Searching among crystals of space group Cmmm for a given density of states near the Fermi level

Which of 11 crystals of space group Cmmm has a density of states near the Fermi level of 0.78 states/eV per atom, to within 0.04 states/eV per atom? To answer this, the density of states near the Fermi level is calculated for one candidate at a time, with LDA in SIESTA. The geometries were not relaxed with the method used here but beforehand with PBEsol. The mean atomic mass is already known for every candidate and is listed in the table below.

```
candidate  mean atomic mass (u)
TaWSi4                    79.52
MnFePdPt                 103.07
TiTaO4                    48.80
HfTa3                    180.33
TiVO4                     27.13
Ni3Pd                     70.62
YRhRu2Si2                 75.02
CoW5                     163.02
TiNbO4                    34.13
Co3Ir                     92.25
CrMo                      73.97
```

Earlier results for crystals of space group Cmmm show that those with a higher mean atomic mass mostly have a higher density of states near the Fermi level. This guides the choice of the next candidate.

For the first candidate, MnFePdPt, the density of states near the Fermi level comes out at 1.06 states/eV per atom. That is too high, so the next candidate is a crystal with a lower mean atomic mass: CrMo, whose mean atomic mass is 73.97 u. It gives 0.77 states/eV per atom. That matches the target, 0.78 states/eV per atom, and the search ends here.